# The minimum direct gap of KTaO3 (cubic perovskite) as a function of biaxial strain in the (001) plane: work so far

Using LAK in VASP, we search for the biaxial strain in the (001) plane that brings the minimum direct gap of KTaO3 (cubic perovskite) to 3.454 eV, accepting any result within 0.020 eV. We can run the calculation at -2, -1, 0, +1 and +2 %, but not at settings between these values.

A first run at -2 % yields 3.521 eV.

The first run already used the setting at the end of the range, and its value came out too high. Only settings on one side remain, so the next run used 0 %, which gave 3.483 eV.

Since the last step did not go far enough, the next setting is +1 %, further in the same direction, with a result of 3.408 eV.

We stopped here with no setting inside the tolerance. The results for 0 % and +1 %, two neighbouring settings, lie on either side of 3.454 eV. The closest is 0 % with 3.483 eV, and a straight line between the two points reaches the target near +0.4 %.